Adjusting the biaxial strain in the (001) plane to set the mean nearest-neighbour distance of Ni3Sn2Bi2 (C2/m)

We want to find the biaxial strain in the (001) plane at which Ni3Sn2Bi2 (C2/m) has a mean nearest-neighbour distance of 2.639 Å, give or take 0.002 Å. The runs use PET-OMat-S in UPET. For this question the available settings are -1.5, -0.75, 0, +0.75 and +1.5 %. Intermediate values cannot be run.

Our starting point is 0 %, which gives 2.659 Å. The result so far is too high, and stretching a crystal usually moves its atoms apart. On that basis the search continues with -0.75 %, which returns 2.649 Å. Following a straight line through the last two runs leads to roughly -1.50 %. The closest available setting, -1.5 %, yields 2.639 Å. With this result inside the tolerance, the search is complete. It took three runs in total.